# Searching crystals that contain titanium for a given elastic constant C44

Which of these 11 crystals that contain titanium has an elastic constant C44 of 53.0 GPa, within 4.0 GPa? We find out by calculating one candidate after another with PET-OMat-S in UPET. Here is the formation energy of each candidate, known from earlier calculations:

```
candidate   structure  formation energy (eV/atom)
HfTiSi         P4/nmm                     -0.7191
TiNb3N4          R-3m                     -1.1272
Hf2Ti2NbN5       I4mm                     -1.6184
Ti4MoN5         P-6m2                     -1.3247
Ti2AuPt        P4/mmm                     -0.6440
TiAlWMo          P4mm                     -0.1932
TiNb3C2N2       P-6m2                     -0.9084
TiInN2         P4/mmm                     -0.4590
Y3Ti3Al2C2       P4mm                     -0.3658
YTiFe4          F-43m                     -0.1206
TiAu        CsCl type                     -0.3515
```

Among crystals that contain titanium, a higher formation energy has mostly gone with a lower elastic constant C44 in earlier results, so the search uses that.

1. TiNb3N4 first. Its elastic constant C44 is 154.8 GPa.
2. The result is above the target, so we move to a higher formation energy. YTiFe4 has -0.1206 eV/atom and gives 55.1 GPa.

That fits, so the search stops with this crystal after two runs.